Finding the shear strain between [0001] and [1-100] that gives GaAs (wurtzite) a chosen band gap

We want to find the shear strain between [0001] and [1-100] at which GaAs (wurtzite) has a band gap of 0.922 eV, give or take 0.006 eV. To get there we run r2SCAN calculations in VASP 6.6.1. Keep in mind that runs are possible only at 0, +1.8, +3.6 and +5.4 %, and at no other setting.

At 0 %, our first calculation comes out at 0.941 eV. Since the first run sat at one end of the range and its value was already too high, there is only one direction left to go. So we move to +3.6 %, which gives 0.881 eV. If we draw a straight line through the last two points, it hits the target near +1.1 %. So we run at +1.8 %, the closest available setting, and get 0.924 eV. This result is close enough to the target of 0.922 eV, which ends the search.